# Dependence of the band gap of TeSeO4 (Ima2) on biaxial strain in the (100) plane

For TeSeO4 (Ima2), we seek the biaxial strain in the (100) plane giving a band gap of 4.098 eV, with a tolerance of 0.020 eV, from HSE06 calculations carried out in VASP 6.6.1. All structures used here were relaxed beforehand with r2SCAN. Calculations are available only at -4.5, -3, -1.5 and 0 %.

A first run at 0 % returns 4.130 eV. At the extreme setting the first result was too high, which leaves settings on one side only. The next run, at -1.5 %, gave 4.041 eV. Neither -1.5 % nor 0 % reaches 4.098 eV within the tolerance, although the two neighbouring settings bracket it. A linear fit through both results gives about -0.5 %. The best available setting is 0 %, with 4.130 eV.